Among 11 crystals of space group R3m, the task is to identify a crystal whose bulk modulus equals 47.3 GPa within 7.0 GPa. Each candidate in turn is calculated with PET-OMAD-S in UPET 0.3.1. The following table collects the mean nearest-neighbour distance of every candidate, taken from earlier calculations.

| candidate | mean nearest-neighbour distance (Å) |
|---|---|
| K4ZnSbAs | 2.98 |
| NaScTeS | 2.75 |
| Ge4SeS7 | 2.42 |
| AlInB2N4 | 1.68 |
| MgPb4TeSe4 | 2.97 |
| Al2In3As4N | 2.41 |
| Ga2In2AsN3 | 2.06 |
| Ga4InAs2P3 | 2.39 |
| Si4SnC5 | 1.91 |
| Hf2Ti2CN3 | 2.17 |
| ScAl2InN4 | 2.13 |

Earlier results suggest a useful rule for crystals of space group R3m: where the mean nearest-neighbour distance is larger, the bulk modulus is mostly lower. The search followed this rule in choosing candidates.

The search begins with Hf2Ti2CN3, for which the calculation gives 251.7 GPa.

Since the result lies above the target, the next candidate should have a larger mean nearest-neighbour distance. This is MgPb4TeSe4, with 2.97 Å, and its calculation gives 47.1 GPa.

The search is complete with MgPb4TeSe4, which reaches 47.1 GPa and so meets the target of 47.3 GPa after two runs.